**Which of the crystals that contain germanium has the transverse speed of sound we want**

Which of these 12 crystals that contain germanium has a transverse speed of sound of 3.9 km/s, within 0.1 km/s? We find out by calculating transverse speed of sound for one candidate after another with rigid-ion Morse in LAMMPS. Earlier calculations give us the volume per atom for each candidate, listed here:

```json
[
  {"candidate": "TiSi2GeO8", "structure": "Pm", "volume per atom (Å³)": 9.115},
  {"candidate": "SiGeSn2O8", "structure": "Cmm2", "volume per atom (Å³)": 10.352},
  {"candidate": "Ba2GeSnO6", "structure": "P4/mmm", "volume per atom (Å³)": 13.046},
  {"candidate": "Mg3ZnGe2O8", "structure": "R-3m", "volume per atom (Å³)": 10.286},
  {"candidate": "GeO2", "structure": "R32", "volume per atom (Å³)": 20.267},
  {"candidate": "ZnGe2O5", "structure": "Cmcm", "volume per atom (Å³)": 10.632},
  {"candidate": "Ti2GeO6", "structure": "C2", "volume per atom (Å³)": 18.466},
  {"candidate": "Ni4SiGeO8", "structure": "F-43m", "volume per atom (Å³)": 9.817},
  {"candidate": "Mg4SiGeSn2O12", "structure": "R3", "volume per atom (Å³)": 10.213},
  {"candidate": "ZrGe3O8", "structure": "Cmmm", "volume per atom (Å³)": 10.227},
  {"candidate": "Ti2SiGeO8", "structure": "Imm2", "volume per atom (Å³)": 9.675},
  {"candidate": "SiGeO4", "structure": "F-43m", "volume per atom (Å³)": 18.863}
]
```

For crystals that contain germanium, a larger volume per atom has mostly gone with a lower transverse speed of sound in earlier results, so that's a useful guide here. The first candidate is Ti2SiGeO8, which gives 5.4 km/s. Since the result is above the target, we pick Ti2GeO6 with its larger volume per atom of 18.466 Å³. That gives 2.7 km/s. Since the result is below the target, we pick Ba2GeSnO6 with its smaller volume per atom of 13.046 Å³. That gives 3.7 km/s. A straight line through the last two results puts the target at a volume per atom of about 11.962 Å³. The closest remaining candidate is ZnGe2O5, at 10.632 Å³, and it gives 4.0 km/s. That matches the target of 3.9 km/s within the tolerance, so this crystal is the one we wanted.